Screening crystals that contain aluminium for a set value of minimum direct gap

Candidates from a set of 12 crystals that contain aluminium are calculated in turn, with G0W0@PBE in VASP 6.6.1, until one has a minimum direct gap within 0.20 eV of 5.52 eV. Prior to the calculations, each structure was relaxed using PBE. The mean atomic mass of each candidate is already known and is listed below.

```json
[
  {"candidate": "LaAlO3 (cubic perovskite)", "mean atomic mass (u)": 43},
  {"candidate": "KAlF4 (I-4m2)", "mean atomic mass (u)": 24},
  {"candidate": "Sc2AlGaO6 (Cm)", "mean atomic mass (u)": 28},
  {"candidate": "Al3BN4 (Pm)", "mean atomic mass (u)": 18},
  {"candidate": "GaAl3N4 (P-43m)", "mean atomic mass (u)": 26},
  {"candidate": "LaScAl2O6 (P-3m1)", "mean atomic mass (u)": 33},
  {"candidate": "AlBAs2 (P-4m2)", "mean atomic mass (u)": 47},
  {"candidate": "AlInP2 (P-4m2)", "mean atomic mass (u)": 51},
  {"candidate": "AlAuAsCl (R3m)", "mean atomic mass (u)": 84},
  {"candidate": "LaScAl2O6 (P4/mmm)", "mean atomic mass (u)": 33},
  {"candidate": "Mg2TaAlO6 (P4/mmm)", "mean atomic mass (u)": 35},
  {"candidate": "TaAlO4 (I-4m2)", "mean atomic mass (u)": 45}
]
```

The choice is guided by earlier results for crystals that contain aluminium. In these, a higher mean atomic mass mostly accompanies a smaller minimum direct gap. Starting with AlInP2, the result is 2.27 eV. This is too low, so a crystal with a lower mean atomic mass is next: Sc2AlGaO6, with 28 u. It gives 5.39 eV. The calculation for Sc2AlGaO6 gives 5.39 eV, which meets the target.